The goal is a maximum zone-centre phonon frequency without LO shift of 435.71 cm⁻¹ for AlP (wurtzite), give or take 0.60 cm⁻¹. The question is what strain along [1-100] under uniaxial stress gets there. We use PBEsol calculations in VASP to find out. Runs were possible at a fixed set of settings only. These were -2, -1, 0, +1 and +2 %.

The first run is at +2 %. It gives 426.87 cm⁻¹. A value that is too low at an end of the range leaves just one direction to go. So the search moves to +1 %. This run gives 429.83 cm⁻¹.

Fitting a straight line to the last two runs gives about -1.0 %. So the next run is at -1 %. It gives 435.45 cm⁻¹. That is within the tolerance, and the search ends.